To find which of 10 crystals of space group I-4m2 that contain selenium reaches a band gap of 1.2 eV within 0.1 eV, the candidates are calculated in turn with r2SCAN in GPAW.

For all candidates, the mean atomic mass is available before the search begins. The values are as follows.

```
candidate	mean atomic mass (u)
Hg3Te2Se	155.99
Zn2Cd3Te4Se	105.74
Hg3Se2S	131.96
GeSb2Se4	90.29
Ga2GeTe2Se2	89.32
Al2AgAsSe2	65.78
Cd3Te2Se	111.90
Zn3Te2Se	88.39
Zn3SeS2	56.54
ScGeSbTe2Se2	93.21
```

The choice of candidates is guided by earlier results for crystals of space group I-4m2 that contain selenium: there, a higher mean atomic mass mostly comes with a smaller band gap.

The first candidate is Al2AgAsSe2, with a calculated band gap of 1.4 eV.

To bring the value down, the next candidate should have a higher mean atomic mass. The choice is Zn3Te2Se, at 88.39 u, which gives 1.6 eV.

The calculation for Zn3Te2Se did not follow the rule of thumb and moved away from the target. This means the mean atomic mass does not account for everything, and further candidates are tried. To bring the value down, the next candidate should have a higher mean atomic mass. The choice is Zn2Cd3Te4Se, at 105.74 u, which gives 1.2 eV.

This value matches 1.2 eV within the tolerance, so this crystal is the one that was looked for.